Among 13 crystals of space group P-4m2, we look for a volume per atom of 37.1 Å³, allowing 1.0 Å³. Candidates are calculated one after another with r2SCAN in the unnamed plane-wave code.

We list the known mean atomic mass for each candidate here.

| candidate | mean atomic mass (u) |
|---|---|
| In4Bi3Sb | 151.0 |
| CdHgS2 | 94.3 |
| AgI2 | 120.6 |
| In4SbAs3 | 100.7 |
| Si3Sn | 50.7 |
| NaTlTe2 | 120.6 |
| GaIn3As4 | 89.2 |
| Al2SbP | 51.7 |
| MgGeSb2 | 85.1 |
| Ga3AlN4 | 36.5 |
| Ga3InN4 | 47.5 |
| TlAgS2 | 94.1 |
| InBAs2 | 68.9 |

Since earlier results for crystals of space group P-4m2 mostly pair a higher mean atomic mass with a larger volume per atom, we choose candidates accordingly.

The first candidate is TlAgS2, with a volume per atom of 25.7 Å³.

The result is below the target. Next is In4Bi3Sb, with a higher mean atomic mass of 151.0 u, giving 37.7 Å³.

The search ends here, since this crystal is the one that matches 37.1 Å³.